**Screening crystals of space group R-3m for a set value of minimum direct gap**

Using LAK in VASP 6.6.1, we calculate the minimum direct gap of 13 crystals of space group R-3m one by one until one reaches 3.0 eV within 0.1 eV. Before these calculations, all structures had been relaxed with PBEsol. The mean atomic mass is available for all candidates:

```json
[
  {"candidate": "Ge3Sn3N8", "mean atomic mass (u)": 49.01},
  {"candidate": "Pb2TeS", "mean atomic mass (u)": 143.51},
  {"candidate": "Sc3InN4", "mean atomic mass (u)": 38.21},
  {"candidate": "KLiI2O8", "mean atomic mass (u)": 35.65},
  {"candidate": "GaIn4N5", "mean atomic mass (u)": 59.90},
  {"candidate": "AlCuO2", "mean atomic mass (u)": 30.63},
  {"candidate": "Ca6As3P", "mean atomic mass (u)": 49.62},
  {"candidate": "GaInN2", "mean atomic mass (u)": 53.14},
  {"candidate": "TlBiS2", "mean atomic mass (u)": 119.37},
  {"candidate": "YSc4N5", "mean atomic mass (u)": 33.88},
  {"candidate": "GaP", "mean atomic mass (u)": 50.35},
  {"candidate": "Mg2ZnCdS4", "mean atomic mass (u)": 44.33},
  {"candidate": "TlBiTe2", "mean atomic mass (u)": 167.14}
]
```

Earlier results for crystals of space group R-3m show that those with a higher mean atomic mass mostly have a smaller minimum direct gap. This guides the choice.

We start with Sc3InN4. Its minimum direct gap comes out as 2.3 eV. The value falls short, so we choose a lower mean atomic mass. AlCuO2, with 30.63 u, gives 3.1 eV. This crystal is therefore the one looked for. Search complete after two runs.